Finding the share of Hf replaced by V at which HfC (rock salt) has the density we want

The goal is a density of 12.788 g/cm³ for HfC (rock salt), within 0.300 g/cm³. We look for the share of Hf replaced by V that gives it. The runs use PET-OMat-S in UPET. There are runs at 0, 33.3, 66.7 and 100 %. Those are the only settings we can use.

The first run is at 66.7 %. It gives 8.586 g/cm³. The result is too low. We need a second point to see the trend. At 100 % we get 5.803 g/cm³. We moved away from the target. Turning around, we run at 0 % and get 12.630 g/cm³. That is close enough to the target. The search took three runs.